The biaxial strain in the (001) plane is varied until the in-plane stress of AlFe2Sn (Heusler), calculated with PET-OMat-S in UPET 0.3.1, lies within 0.500 GPa of 4.488 GPa. The choice is limited to -2, -1, +1 and +2 %, since runs are possible only there.

Starting at +1 %, the value is 2.334 GPa. The value so far is too low. Since more stretching needs more tensile stress, the next setting is +2 %, which gives 4.473 GPa. The result is within the tolerance, and no further run is needed.